**ZrHf2N2 (R3m): matching a target volume per atom through the pressure**

In this example we wanted to know at which pressure the volume per atom of ZrHf2N2 (R3m) reached 13.46 Å³, within 0.03 Å³. We answered this with r2SCAN-L calculations in VASP. We restricted ourselves to 0, 2.5, 5 and 10 GPa, because no calculations could be carried out at any other setting.

We started at 5 GPa and got 13.76 Å³.
At this point the value was too high. We knew that pressure lowers the volume per atom, so we chose 10 GPa as the next setting, on the side that this pointed to. It gave 13.48 Å³.
That result fell within the tolerance of the target, and we ended the search after two runs.